# Finding the strain along [010] under uniaxial stress that gives CoNi2Cu (P2/m) a prescribed mean nearest-neighbour distance

The question to be answered is at which strain along [010] under uniaxial stress the mean nearest-neighbour distance of CoNi2Cu (P2/m) reaches 2.43 Å, within 0.01 Å. It is answered by calculations with MACE-MPA-0 in MACE. The settings at which a calculation may be performed are restricted to -2.4, -1.6, -0.8 and 0 %.

First, the calculation is carried out at 0 %. The result is 2.49 Å. The next setting is fixed by the observation that stretching a crystal usually moves its atoms apart. As the present value is too high, the run is made at −1.6 %. It gives 2.45 Å. If the last two points are joined by a straight line, the target is met at roughly −2.40 %. At −2.4 %, the nearest setting that can be used, the result is 2.43 Å. The required value, 2.43 Å, is reproduced within the tolerance, and the search is concluded.

In the table that follows, the runs are reproduced in the sequence in which they were carried out.

\begin{tabular}{lr}
\hline
strain (\%) & mean nearest-neighbour distance (Å) \\
\hline
0 & 2.49 \\
-1.6 & 2.45 \\
-2.4 & 2.43 \\
\hline
\end{tabular}